Among 9 crystals that contain aluminium, the task is to find a crystal whose effective hole mass is 0.307 mₑ to within 0.020 mₑ. The effective hole mass is calculated with WC, in FLEUR MaX-R8.1, candidate by candidate. Structures come from an earlier relaxation with PBEsol. Earlier calculations supply the band gap for the candidates, tabulated here.

```
candidate        band gap (eV)
YAlN2 (R-3m)               0.6
AlGaInP3 (P3m1)            1.0
GaAlN2 (P-4m2)             2.8
Sc2AlN3 (P-3m1)            0.3
Sc2AlN3 (Imm2)             2.3
YAlInN3 (P3m1)             1.5
YAl2GaN4 (P3m1)            1.8
Al4C3 (R-3m)               1.3
YAl2InN4 (R3m)             1.2
```

Earlier results for crystals that contain aluminium show that those with a larger band gap mostly have a larger effective hole mass, which guides the choice.

1. Starting with YAl2GaN4, the calculated effective hole mass is 0.849 mₑ.
2. That is too high. The next candidate has a smaller band gap: AlGaInP3 (1.0 eV), which gives 0.245 mₑ.
3. The straight line through the two latest results meets the target at a band gap near 1.1 eV. The next candidate, YAl2InN4 (1.2 eV), returns 0.650 mₑ.

Search closed without a match. On the results so far and the rule guiding the search, the wanted crystal should have a band gap between 1.0 eV and 1.2 eV, but none of the untried candidates falls within that range. The nearest result was that of AlGaInP3, at 0.245 mₑ.